Find the share of Si replaced by Ga that brings the distance to the site's neighbours of TiSi2 (Fddd) to 2.6542 Å within 0.0020 Å. Calculations use PBEsol in VASP. The available settings are 0, 4.17, 6.25 and 25 %. Runs cannot be performed anywhere else.

The first run, at 6.25 %, gives 2.6841 Å. This is too high, and one run does not show which way to go, so a second run is made at 0 %. It gives 2.6528 Å. This is within the tolerance of the target, so the search ends here.